Setting the biaxial strain in the (10-10) plane to reach a target strain normal to the plane in CuScO2 (P6_3/mmc)

We sought the biaxial strain in the (10-10) plane at which the strain normal to the plane of CuScO2 (P6_3/mmc) reaches -1.745 %, within 0.200 %. The strain normal to the plane was calculated with PET-OMat-S+D3(BJ) in UPET 0.3.1. Only -2.4, -1.2, +1.2 and +2.4 % are available as settings for the runs.

A first calculation at -2.4 % yields 2.000 %. It is known that a crystal that is stretched in a plane usually gets thinner across it. The result so far was too high, so the next setting was +1.2 %. This gave -0.963 %. A straight line through the last two runs points to about +2.2 %. The run at +2.4 %, the nearest setting, gives -1.850 %. This meets the target within the tolerance. The search required three runs.